The question was at which biaxial strain in the (001) plane the band gap of TiSiO4 (F-43m) reaches 6.41 eV, within 0.01 eV. It was answered by calculations with PBE0 in VASP. The crystal structures had been relaxed with r2SCAN before these calculations were made. Runs can only be carried out at the following settings: -1.5, 0, +1.5 and +3 %.

A value of 6.27 eV was obtained from the first run, at +3 %. Since the first run already used an extreme setting and its value came out too low, the search could only continue in one direction. The next run was made at +1.5 %, which gave 6.41 eV. With this result the target of 6.41 eV is reached within the tolerance, and the search was ended after two runs.